Target: electron affinity = 4.10 eV ± 0.05 eV. Candidates: 10 films with (11-20) faces. Method: LDA in CP2K, one candidate per run. Before the calculations reported here, each structure was relaxed using PBEsol.

For each candidate, the band gap is available from earlier calculations. The values are these:

\begin{tabular}{lrrr}
\hline
candidate & crystal structure & film & band gap (eV) \\
\hline
Ga3AlN4(11-20) & P3m1 & 6.3 Å & 2.033 \\
Si2GeSn(11-20) & P3m1 & 8.1 Å, H-capped & 1.368 \\
In5SbAs4(11-20) & R3m & 6.6 Å & 0.316 \\
CdHg2S3(11-20) & P3m1 & 8.3 Å & 0.949 \\
Al2PN(11-20) & P3m1 & 8.6 Å & 1.042 \\
VGaC2(11-20) & P6\_3mc & 4.9 Å & 0.284 \\
Ga3In2As5(11-20) & R3m & 8.2 Å & 0.996 \\
AlBSbN(11-20) & R3m & 6.8 Å & 0.333 \\
SiGe2Sn(11-20) & P3m1 & 6.2 Å, H-capped & 1.810 \\
Zn2TeS(11-20) & P3m1 & 6.1 Å & 2.080 \\
\hline
\end{tabular}

The choice is guided by earlier results for films with (11-20) faces, in which a larger band gap was mostly accompanied by a smaller electron affinity.

Starting with SiGe2Sn(11-20), the calculated electron affinity is 3.07 eV. The value is below the target, which calls for a smaller band gap. In5SbAs4(11-20), at 0.316 eV, gives 4.64 eV. A straight line through the last two results puts the target at a band gap of about 0.830 eV. Of the crystals left, CdHg2S3(11-20) comes nearest, with 0.949 eV, and gives 4.83 eV. The result for CdHg2S3(11-20) moved away from the target, contrary to the rule of thumb, so the band gap does not determine the outcome alone. The search continues. Since the value lies above the target, Si2GeSn(11-20) is chosen for its larger band gap of 1.368 eV. It yields 3.33 eV. A linear estimate gives about 1.153 eV for the band gap required. Among the candidates not yet calculated, Al2PN(11-20) is closest at 1.042 eV. Its result is 4.10 eV. This is the crystal sought. The search is complete after five runs.